**Finding the pressure at which SiGe (zinc blende) has a given Grüneisen parameter**

Exercise: at which pressure does the Grüneisen parameter of SiGe (zinc blende) reach 0.39, within 0.01? We answer this with calculations using PET-OMAD-S in UPET 0.3.1. The runs can be done at 0, 1.5, 3, 4.5 and 6 GPa. No other settings are possible.

The first setting is 0 GPa. The value there is 0.50. Since the first run sits at the end of the range and gives a value that is too high, only one direction is open. We try 1.5 GPa. This gives 0.46.

By a linear estimate, the target is reached at about 4.1 GPa. We take 4.5 GPa, the nearest setting. The run gives 0.35. Fit a straight line to the last two points. The target falls at about 3.4 GPa. So the next run is at 3 GPa. It gives 0.41. The answer is that no available setting works. The target 0.39 lies between the results of the neighbours 3 GPa and 4.5 GPa, and both are outside the tolerance. The closest is 3 GPa, giving 0.41. A straight line through the two results reaches the target near 3.5 GPa.

The table below lists all runs described above, in the order in which they were made.

| pressure (GPa) | Grüneisen parameter at 300 K |
|---|---|
| 0 | 0.50 |
| 1.5 | 0.46 |
| 4.5 | 0.35 |
| 3 | 0.41 |